Sought: the pressure at which TiH2 (I4/mmm) has a density of 3.90 g/cm³, within 0.01 g/cm³. Calculations with r2SCAN+rVV10 in VASP. The available settings are limited to 0, 3, 6, 9 and 12 GPa.

Starting at 9 GPa, the result is 4.12 g/cm³. As pressure raises the density, a value that is too high points to 6 GPa. That run gives 4.05 g/cm³. A straight line through the last two runs reaches the target at about -0.4 GPa. The nearest available setting, 0 GPa, gives 3.90 g/cm³. That matches 3.90 g/cm³ within tolerance, and the search stops here, after three runs.